# Thickness of a film with (11-20) faces as a control parameter for the mean nearest-neighbour distance of Mg2Sn2As3 (R3m)

The thickness of a film with (11-20) faces at which the mean nearest-neighbour distance of Mg2Sn2As3 (R3m) reaches 2.6719 Å, within 0.0020 Å, was determined from PBE calculations performed with the unnamed code. Only the settings 4.1, 6.1, 8.1 and 10.1 Å could be sampled in the calculations.

The search was started at 8.1 Å, where 2.6666 Å was found. The value was too low. To establish the direction of the change, a further run was carried out at 10.1 Å, which gave 2.6554 Å. The direction of the last step was incorrect, and the next run was therefore performed at 6.1 Å. A value of 2.6720 Å was found. The deviation from the target of 2.6719 Å is smaller than the tolerance, and the search was stopped at this point.